### Matching a target refractive index within crystals of space group P-3m1

The aim is to find, among 12 crystals of space group P-3m1, a crystal with a refractive index of 3.09, to within 0.05. Each candidate is calculated in turn with r2SCAN in the unnamed code. For each candidate, the band gap is already known from earlier calculations:

| candidate | band gap (eV) |
|---|---|
| Y2O3 | 4.687 |
| Ba3CaNb2O9 | 3.319 |
| MgBe2As2 | 0.861 |
| Mg3P2 | 1.643 |
| Ac2PH2Br | 1.956 |
| MgBe2N2 | 4.789 |
| K3I2Cl | 4.456 |
| Ba3MgNb2O9 | 3.300 |
| K3NaSe2O8 | 4.704 |
| ScInW2O8 | 3.571 |
| SrCa3Nb2O9 | 3.488 |
| Ba2SrCaNb2O9 | 3.435 |

Within crystals of space group P-3m1, earlier results link a larger band gap to a lower refractive index in most cases. I let this steer the search.

The first candidate is Ba3MgNb2O9, and its refractive index comes out as 2.12.

That is too low, so I turn to a crystal with a smaller band gap: Mg3P2, at 1.643 eV. It gives 2.80.

Fitting a straight line to the last two results gives a band gap of about 0.936 eV. The nearest candidate left is MgBe2As2, at 0.861 eV, which gives 3.06.

It matches the target of 3.09, and I stop after three runs.